Among 11 films with (10-10) faces, we are looking for one whose surface energy is 0.986 J/m², to within 0.070 J/m². Each candidate is calculated in turn with PBEsol in GPAW 26.7.0. The table below gives the mean nearest-neighbour distance for each candidate, taken from earlier calculations.

| candidate | crystal structure | film | mean nearest-neighbour distance (Å) |
|---|---|---|---|
| AlCd(10-10) | R-3m | 5.1 Å | 2.7446 |
| Na3P(10-10) | P6_3/mmc | 12.8 Å | 2.7483 |
| SnO2(10-10) | P3_121 | 7.6 Å | 1.9648 |
| CuI(10-10) | wurtzite | 3.6 Å | 2.5026 |
| AlF3(10-10) | R-3c | 5.7 Å | 1.7074 |
| CuRu(10-10) | R-3m | 6.0 Å | 2.5171 |
| Na2Li4InSb(10-10) | R-3m | 4.2 Å | 2.8197 |
| VPtSi(10-10) | P6_3/mmc | 3.6 Å | 2.4612 |
| PdTe(10-10) | NiAs type | 10.8 Å | 2.7291 |
| ZnO(10-10) | wurtzite | 8.4 Å | 1.9001 |
| Pb3SeS2(10-10) | P-3m1 | 14.6 Å | 2.8006 |

We can use what earlier results tell us about films with (10-10) faces. In these, the ones with a larger mean nearest-neighbour distance mostly have a lower surface energy, and this steers the search. Our first calculation is for CuI(10-10), with a result of 0.152 J/m². We are too low, which points to a crystal with a smaller mean nearest-neighbour distance. With 1.9648 Å, SnO2(10-10) fits, and it gives 0.710 J/m². The result is below the target. We therefore move to a smaller mean nearest-neighbour distance and try ZnO(10-10) (1.9001 Å), which gives 1.000 J/m². This is the crystal that meets the target, found after three runs.